### Locating a desired elastic constant C13 among crystals of space group P6_3mc that contain oxygen

Among 10 crystals of space group P6_3mc that contain oxygen, one with an elastic constant C13 of 51 GPa, within 3 GPa, was searched for by calculating candidates one by one with PBEsol in the unnamed plane-wave code. Below, the candidates are listed together with their volume per atom, taken from earlier calculations.

```
candidate,volume per atom (Å³)
MgZn2O3,11.82
CaHgSO,19.40
YGaCO,13.46
CaGaAsO,18.59
CaInAsO,20.88
Zn2CdO3,13.09
CaAlAsO,18.29
Mg2Pd3O8,11.04
YScCO,15.05
Mg2Pt3O8,11.32
```

Earlier results for crystals of space group P6_3mc that contain oxygen show that those with a larger volume per atom mostly have a lower elastic constant C13, and this trend guided the choice of candidates. For Mg2Pt3O8, the first candidate, the calculated elastic constant C13 is 92 GPa. With the value above the target, we turned to YScCO, whose volume per atom is larger at 15.05 Å³, giving 100 GPa. The result for YScCO moved away from the target, contrary to the rule of thumb, so the volume per atom is evidently not the only factor. The search continues. Next, CaInAsO was chosen for its larger volume per atom of 20.88 Å³, since the previous value was too high. It yields 37 GPa. From the last two results, a straight line meets the target at a volume per atom of roughly 19.58 Å³. Among those left, CaHgSO is nearest with 19.40 Å³, and its result is 50 GPa. No other candidates were needed, because this crystal meets the target of 51 GPa within the tolerance.